## Search over biaxial strain in its plane for a given mean nearest-neighbour distance of VS2 (single layer)

For VS2 (single layer), we look for the biaxial strain in its plane at which the mean nearest-neighbour distance equals 2.390 Å within a tolerance of 0.002 Å. The answer is found by running PBE calculations in SIESTA 5.4.2 at several settings. Runs can be carried out at 0, +1, +2 and +3 % and at no other settings.

The first run, at +2 %, gives 2.401 Å. The value so far was too high, and since stretching a crystal usually moves its atoms apart, the search moved to +1 %, which gave 2.391 Å. That result lies close enough to the target of 2.390 Å, and no further runs were needed.